## Finding the pressure at which YRh2Si2 (I4/mmm) reaches the wanted mean nearest-neighbour distance

At which pressure does the mean nearest-neighbour distance of YRh2Si2 (I4/mmm) come to 2.537 Å, within 0.002 Å? We answer this with MACE-MPA-0 calculations in MACE. Runs are possible only at 0, 2, 4 and 6 GPa.

The first result, at 6 GPa, is 2.520 Å.

It is known that pressure usually brings the atoms closer together. With the value too low, the next setting is 4 GPa, and it gives 2.531 Å.

A straight line through the last two results meets the target at about 2.9 GPa, so we run at the nearest available setting, 2 GPa, and get 2.541 Å.

The search ends without a match. Between the neighbouring settings 2 GPa and 4 GPa the result crosses 2.537 Å, but neither falls within tolerance. 2 GPa comes closest, with 2.541 Å, and a straight line between the two gives about 2.8 GPa.